The question was which of 14 crystals that contain boron had an effective hole mass of 0.59 mₑ, within 0.06 mₑ. I calculated the effective hole mass for one candidate at a time with LDA in CP2K. The crystal structures had been relaxed with rev-vdW-DF2 before these calculations.

The minimum direct gap of each candidate was already known from earlier calculations:

| candidate | structure | minimum direct gap (eV) |
|---|---|---|
| InBN2 | Pmmn | 0.59 |
| AlBN2 | Pmm2 | 2.86 |
| Al2GaBN4 | P3m1 | 1.75 |
| B2SbN3 | P-3m1 | 1.82 |
| Al2GaBN4 | Pmm2 | 2.21 |
| ScBN2 | P3m1 | 2.25 |
| BSbN2 | P-3m1 | 2.27 |
| Al3B5P8 | Pmm2 | 0.96 |
| AlGa2B3N6 | R3 | 2.13 |
| Y2GaBN4 | Pmm2 | 0.38 |
| Al3B5As8 | Pmm2 | 0.88 |
| YAlB2N4 | P3m1 | 0.88 |
| AlBN2 | Pmma | 2.76 |
| AlBP2 | Pmm2 | 0.76 |

In earlier results for crystals that contain boron, the effective hole mass was mostly larger when the minimum direct gap was larger, which I used to pick the next candidate.

The first candidate was ScBN2, and its effective hole mass came out as 1.08 mₑ. Too high, so I moved to a smaller minimum direct gap and tried Al2GaBN4 (P3m1), whose minimum direct gap is 1.75 eV. The result was 0.51 mₑ. The last two points, on a straight line, pointed to a minimum direct gap of about 1.82 eV. Among the remaining crystals, B2SbN3 with 1.82 eV was closest. It gave 0.58 mₑ. Since that was close enough to 0.59 mₑ, this crystal was the one sought.